I wanted to find the strain along [010] under uniaxial stress at which Si4Ge4Sn3Pb (Cm) had a transverse strain of 0.25 %, to within 0.02 %, and ran PBEsol calculations in GPAW to find it. I was limited to runs at -1, -0.5, +0.5 and +1 %, so no intermediate settings were tried.

I started at -0.5 %, which gave 0.12 %. Since a crystal that is stretched in one direction usually shrinks across it and the current value was too low, the next run went to -1 %. That run gave 0.25 %. With that run inside the tolerance, the search was complete after two runs.